For ZnS (wurtzite), the biaxial strain in the plane normal to [001] is varied until the width of the top valence band comes to 2.03 eV within 0.01 eV. Method: r2SCAN, program: the unnamed code. Only the settings -2.15, -1.02, 0, +0.59, +2.28, +3.15 and +3.88 % are available for calculation.

A first run at 0 % gives 2.18 eV. Too high, but one run does not show which way to go. At +2.28 %, 2.07 eV is obtained. By a straight line through the two latest results, the target lies at about +3.11 %. The run at +3.15 %, nearest to it, gives 2.04 eV. This falls within the tolerance, so no further settings were tried.